We seek, among 14 crystals of space group Pm, a crystal whose volume per atom equals 16.363 Å³ to within 0.300 Å³, calculating the volume per atom of each candidate in turn with the unnamed plane-wave code using PBE.

Listed below is the known mean atomic mass of each candidate crystal.

```
candidate      mean atomic mass (u)
MgZn7O8                       38.12
AlGa4In3Sb8                  101.53
ScAlGa2N4                     33.43
Mn2In3Rh2Sb                   97.74
Ti3PtSi3Ge                    61.95
HfGeSn4N8                     59.86
ZrSi4GeN8                     27.73
Si5GeN8                       23.22
Si5PbN8                       32.83
Zr4Pd3PtSiGe3                 93.77
SiGe2SnO8                     35.00
Si2Ge3SnN8                    36.06
Mn3FeP4                       43.07
PdPtIr2Si4                    99.78
```

Among crystals of space group Pm, earlier results indicate that a higher mean atomic mass mostly goes together with a larger volume per atom, which served as a guide in selecting the next candidate.

The first calculation, for AlGa4In3Sb8, returns 32.371 Å³. As the result exceeds the target, the search turns to a crystal with a lower mean atomic mass, namely Si5GeN8 (23.22 u), and obtains 10.960 Å³. A straight line through the last two points indicates a mean atomic mass of about 42.98 u, and Mn3FeP4, whose mean atomic mass of 43.07 u is the nearest among the rest, returns 11.792 Å³. As the result falls short of the target, the search turns to a crystal with a higher mean atomic mass, namely Ti3PtSi3Ge (61.95 u), and obtains 16.085 Å³. This crystal is therefore the one that was sought, and the search ended there.